This search looks for a crystal among 11 single layers whose ionisation energy comes to 6.389 eV, to within 0.090 eV. Each is calculated in turn with rVV10 in Quantum ESPRESSO. Geometry came from a prior PBE+D3(BJ) relaxation.

Band gap of the candidates, from earlier calculations:

\begin{tabular}{lr}
\hline
candidate & band gap (eV) \\
\hline
HfSeS & 0.781 \\
WMoS4 & 1.794 \\
WS2 & 1.944 \\
PbI2 & 2.437 \\
MgCl2 & 5.964 \\
ZrHfO4 & 4.481 \\
ZrP2H2O6 & 4.343 \\
MoS2 & 1.790 \\
GaSe & 1.931 \\
PtS2 & 1.801 \\
SnS2 & 1.505 \\
\hline
\end{tabular}

For single layers, a larger band gap has mostly gone with a higher ionisation energy in earlier results. That trend steers the selection.

The first crystal calculated is MoS2, with an ionisation energy of 6.060 eV. This lies below the target. A crystal with a larger band gap is tried next: WS2, at 1.944 eV. The result is 5.816 eV. WS2 moves away from the target despite its band gap. The rule of thumb is only rough. Result too low. Next candidate PbI2, band gap 2.437 eV, larger than before. Result 6.400 eV. Match found after three runs: this is the crystal that was sought.